The search covers 11 crystals of space group Imm2 that contain nitrogen. Its aim is a density of 10.87 g/cm³, within 0.30 g/cm³. Each step is one calculation with PBEsol in VASP 6.6.1.

The following table lists each candidate with its mean atomic mass.

| candidate | mean atomic mass (u) |
|---|---|
| Ta2Nb2VN5 | 66.87 |
| YScAlN3 | 33.81 |
| YScBN3 | 31.12 |
| Ta5VC3N3 | 86.15 |
| HfTiWN3 | 75.37 |
| TaNb2CN2 | 67.80 |
| In3AsN2 | 74.57 |
| YScGaN3 | 40.93 |
| GaB2N3 | 22.23 |
| Zr4NbC3N2 | 52.18 |
| Sc2AlGaN4 | 30.33 |

Earlier results for crystals of space group Imm2 that contain nitrogen show a trend. Those with a higher mean atomic mass mostly have a higher density. This guides the choice of candidate. For GaB2N3, the first candidate, the density is 4.98 g/cm³. The value is too low. The search moves to a higher mean atomic mass. For Ta2Nb2VN5, with 66.87 u, the result is 10.92 g/cm³. This result meets the target of 10.87 g/cm³. The search ends with this crystal.